Task: find the thickness of a film with (11-20) faces at which the surface energy of TaMoCN (P-6m2) reaches 1.225 J/m², within 0.010 J/m². Each trial is a PBEsol calculation in the unnamed code. You may choose from 5.4, 7.2, 9 and 10.8 Å, and no other settings are possible.

At 10.8 Å, the first run gives 1.473 J/m². Since the starting setting was an extreme one and its result came out too high, the search can only move in one direction. Trying 9 Å gives 1.400 J/m².

Since the last step did not go far enough, we continue to 7.2 Å and get 1.397 J/m². The last step went the right way but not far enough, so the next run is at 5.4 Å. It gives 1.220 J/m². This result lies within the tolerance, and the search ends here.